For 10 films with (100) faces, the electron affinity is computed one by one with PBEsol using GPAW 26.7.0, until a value of 3.343 eV within 0.040 eV is found.

Values of the band gap are available for all candidates from earlier calculations. They are set out in the following table.

| candidate | crystal structure | film | band gap (eV) |
|---|---|---|---|
| In2PBr(100) | Pmn2_1 | 6.2 Å | 0.3 |
| Ga5Sb4As(100) | I-4 | 14.3 Å | 0.6 |
| Pb5Te2Se3(100) | C2/m | 6.4 Å | 0.8 |
| GaIn2Sb3(100) | I-4m2 | 4.5 Å | 0.7 |
| PbClF(100) | P4/nmm | 6.1 Å | 3.2 |
| Zn2HgSeS2(100) | Imm2 | 3.9 Å | 2.0 |
| Cd2SiSnP4(100) | I-4 | 5.8 Å | 1.0 |
| NaLiGa2Te4(100) | I-4 | 16.9 Å | 1.5 |
| Sc2GeTe4(100) | I-4m2 | 8.8 Å | 0.5 |
| GeSn(100) | Pmma | 8.6 Å, H-capped | 0.6 |

For films with (100) faces, a smaller electron affinity has mostly been found together with a larger band gap in earlier results, and candidates are chosen on this basis.

The first candidate is Cd2SiSnP4(100), and its electron affinity comes out as 3.898 eV. Too high a value calls for a larger band gap, and Zn2HgSeS2(100), with 2.0 eV, is calculated next, yielding 3.797 eV. The value exceeds the target. Next, PbClF(100) is chosen for its larger band gap (3.2 eV), and 2.997 eV is obtained. On the basis of the results obtained and the rule by which the search was guided, the wanted crystal is expected to have a band gap between 2.0 eV and 3.2 eV. No untried candidate falls within this range, and the search is therefore closed without a match. The closest result, 2.997 eV, was obtained for PbClF(100).